The task is to find the biaxial strain in the (001) plane that brings the volume per atom of ZrTiW2C4 (C2/m) to 10.920 Å³, within 0.020 Å³. Each run uses PBEsol in VASP. Only the settings 0, +0.8, +1.6 and +2.4 % are available for this search.

The first run, at 0 %, gives 10.706 Å³. The current value is too low. It is known that stretching a crystal usually gives it more volume. This points the search to +0.8 %, and the run there gives 10.815 Å³. A straight line through the last two runs reaches the target at about +1.57 %. The nearest available setting is +1.6 %, and it gives 10.920 Å³. This meets the target of 10.920 Å³ within the tolerance, so no further run follows.

All runs appear below in the sequence in which they were carried out.

| strain (%) | volume per atom (Å³) |
|---|---|
| 0 | 10.706 |
| 0.8 | 10.815 |
| 1.6 | 10.920 |